Search for the thickness of a film with (11-20) faces that yields a target minimum direct gap in Zn2CdSe2S (P3m1)

For Zn2CdSe2S (P3m1), the thickness of a film with (11-20) faces yielding a minimum direct gap of 1.673 eV to within 0.030 eV is sought. PBEsol calculations with VASP 6.6.1 are used for this purpose. The accessible settings were limited to 4, 6, 8.1 and 10.1 Å, and no intermediate values were considered.

A value of 1.798 eV results from the initial calculation at 8.1 Å. Since the value is too high and its dependence on the setting is not yet known, a run at 6 Å is added, giving 1.859 eV. The last step went in the wrong direction, so 10.1 Å, on the other side, is tried next, giving 1.677 eV. The result falls within the tolerance, and the search was terminated at this point.